Setting the density of MgZnCd2Te4 (Pm) by pressure

Objective: find the pressure at which the density of MgZnCd2Te4 (Pm) reaches 6.0 g/cm³, within 0.1 g/cm³. Method: PBEsol calculations in VASP. Only the settings 0, 1.5, 3, 4.5 and 6 GPa can be run.

At 1.5 GPa, the first result is 5.5 g/cm³.

Status: too low. Because pressure raises the density, the search moves to 4.5 GPa, which yields 5.8 g/cm³.

By a linear estimate, the target lies at about 6.5 GPa. Running at the nearest available setting, 6 GPa, gives 6.0 g/cm³.

The target of 6.0 g/cm³ is met within tolerance, and the search stops here.